## A search among crystals that contain sulfur for a given shear modulus

We searched among 12 crystals that contain sulfur for one with a shear modulus of 20.9 GPa, within 1.0 GPa, calculating the shear modulus with MACE-MPA-0+D3(BJ) in MACE for one candidate at a time. The candidates and their volume per atom, taken from earlier calculations, are summarised in the following table.

| candidate | volume per atom (Å³) |
|---|---|
| GaTlS2 (P3m1) | 24.680 |
| BaS (rock salt) | 32.754 |
| Zn3Cd3Se5S (P3m1) | 25.158 |
| GaIn2Se2S (Cm) | 27.543 |
| In2CdSeS3 (P1) | 26.265 |
| Ga2S5 (C2/m) | 21.564 |
| WMo3S8 (Pmm2) | 17.863 |
| Sb2SeSI2 (Pmc2_1) | 30.961 |
| ZrSn3S8 (C2/m) | 22.152 |
| CaS (rock salt) | 22.487 |
| Hg7Te5SeS (Cm) | 33.111 |
| CaSn3S4 (Pm-3m) | 23.978 |

For crystals that contain sulfur, a larger volume per atom has mostly been found alongside a lower shear modulus in earlier results, which informed the order in which candidates were examined.

The search started with GaTlS2, whose shear modulus comes out as 16.5 GPa.

As the value lies below the target, the search continued with CaS, which has a smaller volume per atom of 22.487 Å³ and gives 41.1 GPa.

Going by a linear estimate through the last two results, the target lies at a volume per atom near 24.288 Å³. Among the remaining crystals, CaSn3S4 is closest with 23.978 Å³, and it gives 21.4 GPa.

This candidate is accordingly the crystal in question, which brought the search to an end.